**Search over pressure for the mean nearest-neighbour distance of Sr2CaWO6 (Fm-3m)**

The pressure giving Sr2CaWO6 (Fm-3m) a mean nearest-neighbour distance of 2.109 Å (within 0.001 Å) is sought. Each run uses PBEsol in Quantum ESPRESSO. Runs are available only at 0, 2, 4, 6 and 8 GPa.

Run 1, at 0 GPa: 2.138 Å. Because pressure usually brings the atoms closer together, a value that is too high calls for a step toward 2 GPa. Run at 2 GPa: 2.130 Å. A line through the last two results gives about 7.2 GPa. Nearest setting is 8 GPa, result 2.109 Å. That meets the tolerance. No further runs needed.